Calculations with LDA in the unnamed plane-wave code were used to find the uniaxial strain along x at which SiO2 (rutile) has a pressure of 3.7 GPa, within 0.4 GPa. The answer has to be looked for among -3, -2.4, -1.8, -1.2 and -0.6 %, since runs are possible at these settings only.

At -0.6 %, the first run gave 1.8 GPa. It is known that stretching a crystal lowers the pressure in it. With the current value too low, the search was therefore moved to -1.2 %, where 3.6 GPa was found. This lies within the tolerance, and the search was stopped after two runs.